Finding the biaxial strain in the (0001) plane that gives W2SeS3 (P3m1) a chosen density

We want to find the biaxial strain in the (0001) plane at which the density of W2SeS3 (P3m1) comes to 8.538 g/cm³, to within 0.030 g/cm³, and use PBE+D3(BJ) calculations in VASP for this purpose. Runs exist for -2.4, -1.2, 0, +1.2 and +2.4 % and for no other settings, so the question has to be answered on this grid.

The search begins at 0 %, where the value is 8.352 g/cm³. Our current result is too low. We know from physics that stretching a crystal usually lowers its density. This points to -2.4 % as the next setting, and the calculation gives 8.694 g/cm³.

From a straight line through the two latest points, the target should lie near -1.3 %. The closest setting available, -1.2 %, yields 8.520 g/cm³. With this value inside the tolerance, the search is complete after three runs.

The following table summarises the runs made, keeping the order in which they were done.

```
strain (%)	density (g/cm³)
0	8.352
-2.4	8.694
-1.2	8.520
```